## Which of the crystals of space group Pmmm that contain oxygen comes closest to the target minimum direct gap

Using PBEsol in GPAW, we searched among 9 crystals of space group Pmmm that contain oxygen for one whose minimum direct gap is 2.42 eV, allowing a deviation of 0.06 eV, and calculated the candidates one by one. Structural relaxation had already been carried out with PBE before these values were calculated.

The table below gives the mean atomic mass of each candidate, which was known before the search began.

<table>
<tr><th>candidate</th><th>mean atomic mass (u)</th></tr>
<tr><td>TiGeO4</td><td>30.7</td></tr>
<tr><td>HfGeO4</td><td>52.5</td></tr>
<tr><td>GeSnO4</td><td>42.6</td></tr>
<tr><td>BaSrHfTiO6</td><td>54.7</td></tr>
<tr><td>SrMgHfTiO6</td><td>43.4</td></tr>
<tr><td>Si2GeSnO8</td><td>31.3</td></tr>
<tr><td>ZrGeO4</td><td>38.0</td></tr>
<tr><td>BaSrZrTiO6</td><td>46.0</td></tr>
<tr><td>SrHfTiPbO6</td><td>61.7</td></tr>
</table>

The selection was guided by the trend seen earlier for crystals of space group Pmmm that contain oxygen, in which a higher mean atomic mass mostly comes with a larger minimum direct gap.

For SrMgHfTiO6, the first candidate, the minimum direct gap turned out to be 2.11 eV.

As that fell short of the target, BaSrZrTiO6 followed, a crystal with a higher mean atomic mass (46.0 u), and it gave 2.33 eV.

The result was too low. We therefore chose a candidate with a higher mean atomic mass, BaSrHfTiO6 with 54.7 u, and obtained 2.41 eV.

That matches the target of 2.42 eV, and the search was complete.